Target: a volume per atom of 13.01 Å³ ± 0.01 Å³ for Hf2TiVO8 (Cm). Setting varied: strain along [001] under uniaxial stress. Method: r2SCAN in VASP 6.6.1. Runs are available only at -2.25, -1.5, -0.75 and 0 %.

A first calculation at 0 % yields 13.09 Å³. The last result is too high. Given that stretching a crystal usually gives it more volume, the search continues with -0.75 %. The result there is 13.05 Å³. The last two results, joined by a straight line, point to about -1.50 %. We run the nearest available setting, -1.5 %, and obtain 13.01 Å³. This is within the tolerance, and the search ends.